# Setting the minimum direct gap of CaCdBr4 (P2/m) by adjusting the strain along [001] under uniaxial stress

We want the strain along [001] under uniaxial stress at which CaCdBr4 (P2/m) has a minimum direct gap of 2.805 eV, give or take 0.002 eV, and find it with LDA in PySCF. Before these calculations, all structures had been relaxed using PBE+D3(BJ). We can run calculations at -3, -1.5, 0, +1.5 and +3 % and at no other settings.

At −1.5 %, the first value obtained is 2.799 eV.
Too low, then, and with one run there is no telling which direction helps. A run at 0 % follows and yields 2.773 eV.
The last step went the wrong way, so the next run is at −3 %, on the other side. It gives 2.809 eV.
The search ends without a match. −3 % and −1.5 % are adjacent settings whose results bracket 2.805 eV, yet both fall outside the tolerance. −3 % comes closest, giving 2.809 eV. Interpolating linearly between them puts the target at roughly −2.4 %.